# Matching a wanted net spin moment per atom across crystals that contain iron

The question here is which of 13 crystals that contain iron has a net spin moment per atom of 1.17 μB, within 0.06 μB. The net spin moment per atom is calculated for one candidate at a time with PBE in GPAW. The following table gives the density of states near the Fermi level of the candidates, taken from calculations made earlier.

```
candidate,structure,DOS within 0.2 eV of the Fermi level (states/eV per atom)
Fe3CoNi2,C2/m,0.89
Fe3Mo3Sn2,P-6m2,0.53
Fe3NiC4,Cm,0.58
MnFeNi3Pd3,P-4m2,0.68
Fe3C2,I4/mmm,0.96
FeGe,P2_13,0.87
Fe3Co2Pd,Cmmm,0.97
Fe7Co,Im-3m,0.75
TaFeSn2O6,P4/mmm,0.29
Fe5Pt3,Im-3m,1.31
Fe2Cu2SbAs,P4mm,0.47
MnFe4Co2Ni3,P4mm,1.04
MnFeNi4Pt2,Pmm2,0.68
```

Among crystals that contain iron, earlier results show that those with a higher density of states near the Fermi level mostly have a larger net spin moment per atom. This guides the choice of the next candidate.

The search starts with Fe3Co2Pd, and the calculation gives 2.07 μB. With the last result too high, Fe3NiC4 is chosen next for its lower density of states near the Fermi level of 0.58 states/eV per atom. Its calculation gives 0.72 μB. This is too low, so the next candidate should have a higher density of states near the Fermi level. The choice is Fe7Co, whose density of states near the Fermi level is 0.75 states/eV per atom, and it gives 2.28 μB. This is too high, so the next candidate should have a lower density of states near the Fermi level. The choice is MnFeNi3Pd3, whose density of states near the Fermi level is 0.68 states/eV per atom, and it gives 1.21 μB. Since the result lies within the tolerance around the target of 1.17 μB, this crystal is the one sought, and the search is complete.